At which pressure does SiC (Pmma) attain a lattice parameter b of 3.412 Å, within 0.002 Å? r2SCAN+D4 calculations in VASP 6.6.1 address this. We considered exclusively the values 0, 2, 4 and 8 GPa.

The first run, at 0 GPa, gives 3.417 Å. Because pressure usually shortens the lattice parameters, a result that is too high points to 4 GPa as the next setting. This run gives 3.405 Å. Next comes 2 GPa, the setting closest to the linear estimate of about 1.7 GPa. It gives 3.411 Å. The result agrees with the target of 3.412 Å within the tolerance, and the search is complete.